Among 8 crystals that contain niobium, which one reaches a formation energy of -2.45 eV/atom, within 0.08 eV/atom? Candidates are calculated one by one with PBE in VASP.

Below is the mean atomic mass of each candidate, which is known in advance.

| candidate | structure | mean atomic mass (u) |
|---|---|---|
| NbWSi4 | Cmmm | 64.85 |
| CsScNb2O7 | P4/mmm | 43.24 |
| NbVWSi6 | I4mm | 55.13 |
| Ta3Nb2C5 | C2/m | 78.87 |
| YNb5VSn6 | Cmm2 | 101.28 |
| TaNbV2O10 | Amm2 | 38.27 |
| Zr2NbN3 | Immm | 52.90 |
| Ta2NbPO10 | Pm | 46.13 |

Earlier results for crystals that contain niobium show that those with a higher mean atomic mass mostly have a higher formation energy, which helps guide the choice.

For NbVWSi6, the first candidate, the calculation gives -0.41 eV/atom.

Since the result is above the target, I picked TaNbV2O10, with a lower mean atomic mass of 38.27 u, and got -2.48 eV/atom.

This crystal matches -2.45 eV/atom within tolerance, which ends the search.